### Searching crystals of space group P4/mmm for a target Young's modulus

This section identifies which of 14 crystals of space group P4/mmm has a Young's modulus of 82.1 GPa, within 10.0 GPa. We calculated candidates one by one with MACE-MPA-0 in MACE.

For each candidate, the volume per atom is known from earlier calculations, as shown in the following table.

| candidate | volume per atom (Å³) |
|---|---|
| Mn3Zn2Al | 13.46 |
| TiTaRu2 | 15.15 |
| Co3Pt2Mo5 | 13.96 |
| TiNbAsC | 14.08 |
| La2CuSi | 24.94 |
| Al4CoPt | 16.07 |
| KLaRu2S6 | 20.70 |
| Al2Rh | 16.85 |
| Al3Co | 14.02 |
| Ta3NbO8 | 10.55 |
| Re2MoO9 | 13.84 |
| Mn2Ni9Pt | 11.70 |
| TiPbTeO2 | 18.96 |
| MoTe3O12 | 13.97 |

Among crystals of space group P4/mmm, a larger volume per atom mostly goes with a lower Young's modulus, according to earlier results. This trend guided the search.

1. We began with TiNbAsC, which gives 241.4 GPa.
2. The result exceeds the target. KLaRu2S6, with its larger volume per atom of 20.70 Å³, gives 36.3 GPa.
3. The linear estimate for the volume per atom is 19.22 Å³. Among those left, TiPbTeO2 is closest, at 18.96 Å³. Its value is 80.4 GPa.

The result lies within the tolerance. This crystal is the one sought for a target of 82.1 GPa, found after three runs.